# Finding the biaxial strain in the (001) plane for a set in-plane stress in SrPSe3 (P2_1/c)

Here, PET-MAD-S 1.6 calculations in UPET locate the biaxial strain in the (001) plane that gives SrPSe3 (P2_1/c) an in-plane stress of -0.608 GPa to within 0.060 GPa. Runs are possible at -1.5, -0.75, +0.75 and +1.5 % only.

At -0.75 %, the first calculation gives -0.284 GPa. So far the result is too high, and more stretching needs more tensile stress. The next run therefore uses -1.5 % and yields -0.597 GPa. With this result inside the tolerance, the search concludes after two runs.